A search over the thickness of a film with (10-10) faces for a chosen surface energy of InP (wurtzite)

At which thickness of a film with (10-10) faces does the surface energy of InP (wurtzite) reach 0.412 J/m², within 0.006 J/m²? We answer this with a series of PBE calculations in CP2K 2026.2. Only the settings 3.6, 7.2, 10.8 and 14.4 Å were available for the calculations, and any answer must be drawn from them.

A first calculation at 10.8 Å gives 0.516 J/m². The result lies above the target, and with only one run the direction is unknown, so a second run follows at 3.6 Å, giving 0.409 J/m². This lies within the tolerance, so the search ends here.